### Finding a suitable in-plane Young's modulus among sheets that contain gallium

This example searches 15 sheets that contain gallium for an in-plane Young's modulus of 127 N/m, within 2 N/m. Using the unnamed code with r2SCAN, we calculate the candidates one by one. We begin with what is already known. Earlier calculations provide the mean nearest-neighbour distance for every candidate, and these values are collected here.

| candidate | mean nearest-neighbour distance (Å) |
|---|---|
| Ga2TeSe | 2.5040 |
| AlGa5Se3S3 | 2.3873 |
| Ga2SeS | 2.3989 |
| ZnGa2Se4 | 2.4099 |
| Ga3InTe4 | 2.6014 |
| GaInTe2 | 2.6467 |
| Ga6TeSe3S2 | 2.4311 |
| Al3Ga2InTe6 | 2.6081 |
| GaSe | 2.4506 |
| GaInTe3 | 2.7135 |
| ZnGa2S4 | 2.2773 |
| Ga3In3Te3Se2S | 2.5915 |
| Al4Ga2Se3S3 | 2.3715 |
| GaInTeS | 2.5780 |
| Ga6Te2Se3S | 2.4484 |

Among sheets that contain gallium, earlier results show a general pattern: where the mean nearest-neighbour distance is larger, the in-plane Young's modulus is mostly lower. This helps guide the search.

We begin with Ga6Te2Se3S. Its in-plane Young's modulus comes out as 73 N/m. Below the target: a smaller mean nearest-neighbour distance is needed, and ZnGa2S4, at 2.2773 Å, gives 127 N/m. With this result the search ends: this crystal is the one that was looked for.